Question: which of 13 crystals that contain hafnium has a formation energy of -1.447 eV/atom, within 0.090 eV/atom? We calculate the formation energy one candidate at a time, using PBEsol in GPAW.

Each candidate comes with a known mean atomic mass, shown here.

```
candidate    structure  mean atomic mass (u)
Hf2CO             R-3m                 96.25
Hf4TiSi5          Immm                 90.23
HfW3O8            Pmmm                 71.50
ZrHfCr2W2         Imm2                123.56
Hf3Ti2NbN6        Amm2                 67.35
ZrHfRe2W2         Imm2                168.30
HfTiSn2O8          P-1                 49.31
Hf3As4            C2/m                119.31
HfSiS4            Cmmm                 55.80
HfTiO4           P-4m2                 48.39
Hf5SiN8           R-3m                 73.76
HfTiC2            R-3m                 62.59
ZrHf3Si6Ge2         C2                 78.37
```

For crystals that contain hafnium, earlier results link mean atomic mass and formation energy. A higher mean atomic mass usually means a higher formation energy. The choice follows that link.

We start with HfTiSn2O8. The result is -2.488 eV/atom. The value falls short. Hf4TiSi5 has a higher mean atomic mass, namely 90.23 u. We calculate it and get -0.563 eV/atom. The last two results suggest, by a straight line, a mean atomic mass of about 71.44 u. Among those left, HfW3O8 is nearest with 71.50 u. It yields -2.196 eV/atom. Drawing a straight line through the last two results gives a mean atomic mass of about 80.09 u. We pick ZrHf3Si6Ge2, whose mean atomic mass of 78.37 u is closest. It gives -0.606 eV/atom. Since the value is too high, we look for a lower mean atomic mass. Hf5SiN8 has 73.76 u. It gives -1.434 eV/atom. The result is close enough to the target. So this crystal is the one we wanted.